The density of SrO (rock salt) as a function of share of O replaced by S, with a search for a target value

Here I determine, with PBEsol calculations in Quantum ESPRESSO 7.5, the share of O replaced by S at which SrO (rock salt) has a density of 3.87 g/cm³ within 0.07 g/cm³. The available settings are 0, 25, 50, 75 and 100 %, and I have no runs between them.

Starting at 100 %, I get 3.74 g/cm³. The first run uses the setting at one end of the range and gives a value that is too low. Only settings on one side remain, so 50 % comes next. It gives 4.16 g/cm³.

A straight line through the last two runs reaches the target at about 85 %. The nearest available setting is 75 %, which gives 3.91 g/cm³. With this, the search is done. The result is within the tolerance, and it took three runs.

Here is the complete set of runs, in the sequence in which I performed them.

```
share replaced (%)  density (g/cm³)
100                            3.74
50                             4.16
75                             3.91
```